# Adjusting biaxial strain in the (100) plane to reach a set band gap for Rb2Au2I5Cl (Cm)

At which biaxial strain in the (100) plane does the band gap of Rb2Au2I5Cl (Cm) reach 0.38 eV, within 0.01 eV? This is answered with mBJ calculations in VASP 6.6.1. The crystal structures had been relaxed with r2SCAN before these calculations. The accessible settings are limited to -3, -2, -1 and 0 %, and no intermediate values can be run.

The first run, at -1 %, gives 0.53 eV. This is too high, and one run does not show which way to go, so a second run is made at -3 %. It gives 0.38 eV. Here the result falls within the tolerance, which concludes the search.